## Finding a crystal with a chosen density among crystals of space group P4/mmm

Out of 13 crystals of space group P4/mmm, I looked for one with a density of 11.033 g/cm³, within 0.500 g/cm³. Each candidate was calculated in turn using PBEsol in the unnamed code.

The table below gives the mean atomic mass of every candidate, which was known beforehand.

| candidate | mean atomic mass (u) |
|---|---|
| TaPt | 188.01 |
| Ba2ZrSnO6 | 58.06 |
| TaRh | 141.93 |
| FePd3 | 93.78 |
| Ti2AlAuO6 | 41.57 |
| LaYN2 | 63.96 |
| GdBi2ClO4 | 84.33 |
| AlInIr6 | 161.89 |
| WMo | 139.90 |
| Al2SbAs | 62.66 |
| MnFe3 | 55.62 |
| ZrTiN2 | 41.78 |
| Al3Ni2Rh | 50.21 |

Previous results indicate that, for crystals of space group P4/mmm, those with a higher mean atomic mass tend to have a higher density as well. I used this to select the candidates. For the first candidate, TaPt, the density is 19.667 g/cm³. As this is too high, a crystal with a lower mean atomic mass was needed, and GdBi2ClO4, at 84.33 u, gives 8.440 g/cm³. The last two results give a linear estimate of about 108.28 u for the mean atomic mass. Among those left, FePd3 comes nearest at 93.78 u, and its result is 11.130 g/cm³. This lies close enough to the target of 11.033 g/cm³, so the search ended with this crystal after three runs.